The task is to find, among 10 crystals that contain aluminium, one with an effective hole mass within 0.02 mₑ of 0.63 mₑ. Each candidate requires a separate optB88-vdW calculation in SIESTA 5.4.2. Structures: relaxed with PBE prior to these calculations.

Known band gap of the candidates (earlier calculations):

\begin{tabular}{lr}
\hline
candidate & band gap (eV) \\
\hline
AlGa3In2P6 (Pm) & 1.1 \\
GaAlP2 (P3m1) & 1.6 \\
AlGaIn4P6 (Pm) & 0.8 \\
Al5GaN6 (P31m) & 3.8 \\
Nb3Al3N8 (R-3m) & 0.8 \\
Y4AlN5 (R-3m) & 0.4 \\
Al2O3 (R-3c) & 6.0 \\
AlGaInAs3 (Imm2) & 0.3 \\
ScAlGa2N4 (R3m) & 1.2 \\
AlGaInP3 (Imm2) & 1.4 \\
\hline
\end{tabular}

In earlier results for crystals that contain aluminium, the effective hole mass mostly rises with the band gap: a larger band gap goes with a larger effective hole mass. The candidates are chosen accordingly.

The first candidate is Y4AlN5, with an effective hole mass of 0.40 mₑ. The value is below the target, which calls for a larger band gap. GaAlP2, at 1.6 eV, gives 0.31 mₑ. The result for GaAlP2 does not follow the rule of thumb and moves away from the target. The band gap alone does not govern the outcome. The search continues. Since the value lies below the target, Al5GaN6 is chosen for its larger band gap of 3.8 eV. It yields 0.62 mₑ. This crystal is the one sought, and the search ends after three runs.